This search aimed to find the biaxial strain in the (11-20) plane that brings the minimum direct gap of SiO2 (P6_322) to 7.216 eV, within 0.005 eV. All runs used HSE06@PBE in GPAW 26.7.0. Before these calculations, all structures had already been relaxed with PBE. Runs were only possible at -0.75, 0, +0.75 and +1.5 %.

The first run, at 0 %, gave 7.286 eV. The value was above the target. Since the direction was not yet known, we tried -0.75 % next and got 7.314 eV. A linear estimate from the last two runs gave about +1.87 %. At +1.5 %, the nearest available setting, the result was 7.219 eV. The search ended at +1.5 %, where the value of 7.219 eV met the target.